The pressure needed for a chosen mean nearest-neighbour distance in TiCo2MoSi2 (Pmc2_1)

The question is at which pressure the mean nearest-neighbour distance of TiCo2MoSi2 (Pmc2_1) reaches 2.3349 Å, within 0.0020 Å. We answer it with PET-OMat-S+D3(BJ) calculations in UPET 0.3.1. The settings we can actually compute are 0, 4, 8 and 16 GPa, and no others.

The first run, at 4 GPa, gives 2.3298 Å.

So far the result is too low. The physics helps here: pressure usually brings the atoms closer together. Following that, we run 0 GPa and obtain 2.3419 Å. Between 0 GPa and 4 GPa, which are neighbours, the result passes through 2.3349 Å. Still, neither run is within the tolerance. We report 4 GPa as the closest, at 2.3298 Å. A straight line between the two points gives about 2.3 GPa for the target.